I want to know at which pressure the band gap of MoH3F3 (R3m) comes to 4.649 eV, within 0.010 eV. To find out, I run G0W0@PBE calculations in VASP. The crystal structures used here had already been relaxed with HSE06+D3. For this question, I am limited to 0, 4, 8 and 12 GPa.

I start with a run at 12 GPa and obtain 4.762 eV.

At the extreme setting I started from, the result was too high. With just one direction left open, 4 GPa is next, and it gives 4.644 eV.

The result is close enough to the target, so I end the search after two runs.